# Control of the volume per atom of C (diamond) by strain along [001] under uniaxial stress

The aim was to find the strain along [001] under uniaxial stress that brings the volume per atom of C (diamond) to 5.73 Å³, within 0.01 Å³. The calculations used PBE+D2 in Quantum ESPRESSO. The accessible settings are restricted to -0.8, 0, +0.8 and +1.6 %.

The initial run at 0 % resulted in 5.65 Å³. So far the result is too low. It is known that stretching a crystal usually gives it more volume. The search therefore moves to +0.8 %. There the value is 5.69 Å³. Drawing a straight line through the last two results gives about +1.60 % for the target. The closest setting available, +1.6 %, gave 5.73 Å³. This meets the tolerance. In total, the search required three runs.

All runs are collected in the following table in chronological order.

```
strain (%)  volume per atom (Å³)
0                           5.65
0.8                         5.69
1.6                         5.73
```